Which of 14 crystals that contain copper has a density of states near the Fermi level of 0.11 states/eV per atom, within 0.02 states/eV per atom? The density of states near the Fermi level is calculated with MS-B86bl in VASP 6.6.1, one candidate at a time. Previously calculated mean nearest-neighbour distance per candidate:

```
candidate         mean nearest-neighbour distance (Å)
Ba2CuO3 (Immm)                                  2.212
TiCu7 (Fm-3m)                                   2.586
Al3Cu4 (I4/mmm)                                 2.518
Nb3Cu4 (I4/mmm)                                 2.615
ZrNi4Cu (F-43m)                                 2.480
AlNiCuIr (Pmmm)                                 2.514
Ti3Cu4 (I4/mmm)                                 2.575
Sr2CuO3 (Immm)                                  2.156
Ta3Cu4 (I4/mmm)                                 2.594
TiAlCuRh (F-43m)                                2.625
CuPd (CsCl type)                                2.575
Cu3AsS4 (P-43m)                                 2.287
TiAlNiCu (F-43m)                                2.566
In2Cu (I4/mcm)                                  2.771
```

In earlier results for crystals that contain copper, a higher density of states near the Fermi level was mostly found together with a larger mean nearest-neighbour distance. This steers the choice.

Run 1: Ta3Cu4, with a density of states near the Fermi level of 0.71 states/eV per atom. Going to a smaller mean nearest-neighbour distance because the value is too high: Ba2CuO3, mean nearest-neighbour distance 2.212 Å, result 0.12 states/eV per atom. This is the crystal sought (target 0.11 states/eV per atom). Search stopped after two runs.